Which of 11 crystals that contain indium has an estimated Vickers hardness of 5.3 GPa, within 0.3 GPa? We calculate the estimated Vickers hardness for one candidate at a time with PBEsol in the unnamed plane-wave code.

The following table summarises what earlier calculations tell us about the volume per atom of each candidate.

| candidate | structure | volume per atom (Å³) |
|---|---|---|
| Al2GaIn2N5 | R3m | 12.6 |
| Ga5In3Sb8 | I-4m2 | 30.8 |
| AlGaIn2AsP3 | Cm | 23.3 |
| GaIn5As6 | P31m | 27.2 |
| GaIn2AsP2 | Cm | 24.4 |
| GaInSb2 | P3m1 | 31.6 |
| AlGa2In3Sb4P2 | C2 | 28.4 |
| AlGa2In3As2P4 | Cm | 23.5 |
| AlGa3In2N6 | P31m | 12.5 |
| Ga3In5Sb8 | I-4m2 | 32.3 |
| In4AsP3 | Amm2 | 26.1 |

Among crystals that contain indium, a larger volume per atom has mostly gone together with a lower estimated Vickers hardness in earlier results. This helps us decide which candidate to try.

GaIn5As6 goes first, with an estimated Vickers hardness of 4.1 GPa.

The value is too low. GaIn2AsP2 has a smaller volume per atom, namely 24.4 Å³, so it comes next, giving 5.2 GPa.

This crystal meets the target of 5.3 GPa within the tolerance, which ends the search after two runs.